Adjusting biaxial strain in the (11-20) plane to reach a set band gap for AlInCdO4 (R3m)

The aim is to find the biaxial strain in the (11-20) plane at which the band gap of AlInCdO4 (R3m) comes to 1.05 eV, within 0.01 eV, using revPBE+D3 calculations in SIESTA. The crystal structures had been relaxed with PBEsol before these calculations. Calculations can be carried out only at the following settings: -1.6, -0.8, 0, +0.8 and +1.6 %.

The search starts at -0.8 %, which gives 1.16 eV.

This is too high, and one run does not show which way to go, so a second run is made at +0.8 %. It gives 1.06 eV. Here the result falls within the tolerance, which concludes the search.